Tuning the product of resistivity and mean free path of ZrN (rock salt) by pressure

To establish the pressure at which the product of resistivity and mean free path of ZrN (rock salt) equaled 6.643 ×10⁻¹⁶ Ω m² to within 0.008 ×10⁻¹⁶ Ω m², a series of PBE calculations was run in VASP 6.6.1. Only the settings 0, 2.5, 5 and 7.5 GPa were available for the calculations.

The first run, at 2.5 GPa, gave 6.712 ×10⁻¹⁶ Ω m².

The result exceeded the target. Since one run could not indicate the direction, a further run followed at 0 GPa, which gave 6.753 ×10⁻¹⁶ Ω m².

A linear estimate based on the last two runs gave about 6.7 GPa, and the next calculation was made at the nearest setting, 7.5 GPa. It gave 6.628 ×10⁻¹⁶ Ω m².

The results at 2.5 GPa and 7.5 GPa bracketed the target. A run at 5 GPa, within this interval, gave 6.670 ×10⁻¹⁶ Ω m².

The search ended without a match. The neighbouring settings 5 GPa and 7.5 GPa bracketed the target of 6.643 ×10⁻¹⁶ Ω m², yet both results were outside the tolerance. 7.5 GPa came closest, at 6.628 ×10⁻¹⁶ Ω m², and a straight line between the two results reached the target at roughly 6.6 GPa.